**Finding the pressure that sets the lattice parameter c of Pt2Si (I4/mmm)**

The task is to find the pressure at which Pt2Si (I4/mmm) has a lattice parameter c of 5.899 Å, within 0.003 Å. Each trial is an r2SCAN calculation in the unnamed plane-wave code. The settings at which a run can be made are 0, 1.5, 3 and 6 GPa, and none besides.

Starting at 0 GPa, the result is 5.966 Å. Our value is too high at this stage. Since pressure usually shortens the lattice parameters, the next setting to try is 1.5 GPa, and it gives 5.947 Å. The straight line through the last pair of points crosses the target at about 5.3 GPa, so the next run is at 6 GPa, the nearest setting. It yields 5.898 Å. We are within the tolerance, so the search is complete.